Young's modulus of SiSn (zinc blende) as a function of share of Sn replaced by Ge

Task: find the share of Sn replaced by Ge that brings the Young's modulus of SiSn (zinc blende) to 76.3 GPa (tolerance 2.0 GPa). Method: PET-OMAD-S, program: UPET 0.3.1. Only the following settings are available for calculation: 0, 25, 50, 75 and 100 %.

First run: 100 %, result 115.7 GPa. The first run lies at a limit of the range, and its result is too high. Only one direction is left. The run at 75 % gives 104.2 GPa. From the last two runs, a straight line puts the target near 14 %. Taking the closest setting, 25 %, gives 82.0 GPa. The step was in the right direction but too small. At 0 %, further along, the value is 76.9 GPa. The deviation from the target 76.3 GPa is within the tolerance. The search ends here.

The following table gives all runs in chronological order.

```
share replaced (%),Young's modulus (GPa)
100,115.7
75,104.2
25,82.0
0,76.9
```